Find, with PBEsol in ABINIT 10.8.3, the pressure that gives BP (zinc blende) a lattice parameter a of 4.377 Å within 0.007 Å. The search is restricted to the settings 0, 5, 10 and 20 GPa.

A first run at 0 GPa yields 4.521 Å. The current value is too high. As pressure usually shortens the lattice parameters, 10 GPa is the setting to try next. It gives 4.441 Å. A linear estimate puts the target at about 18.0 GPa, so 20 GPa is next and gives 4.375 Å. This lies within the tolerance. Done after three runs.